### Finding the biaxial strain in the (001) plane at which SnTe (rock salt) reaches a target density

Exercise: at which biaxial strain in the (001) plane does the density of SnTe (rock salt) reach 6.72 g/cm³, within 0.04 g/cm³? Calculations with r2SCAN in VASP 6.6.1 answer this. We may compute the crystal at -3, -1.5, 0, +1.5 and +3 % and at no other setting.

Run 1, at 0 %, gives 6.33 g/cm³.

So far the result is too low, and stretching a crystal usually lowers its density. This points to -3 %, which gives 6.72 g/cm³.

The result meets the target 6.72 g/cm³ within the tolerance, so no further run is needed.